This search looks for the strain along [001] under uniaxial stress at which the density of TiC (rock salt) hits 4.960 g/cm³ to within 0.006 g/cm³, using PBEsol as implemented in VASP. The setup allows runs at -2, -1, 0, +1 and +2 % and at nothing in between.

A first calculation at 0 % yields 5.021 g/cm³. The value so far is too high. Since stretching a crystal usually lowers its density, the next setting to try is +1 %, which gives 4.989 g/cm³. The linear estimate from the two latest results is about +1.9 %. At +2 %, the nearest available setting, the result is 4.958 g/cm³. This is close enough to the target of 4.960 g/cm³, and the search stops after three runs.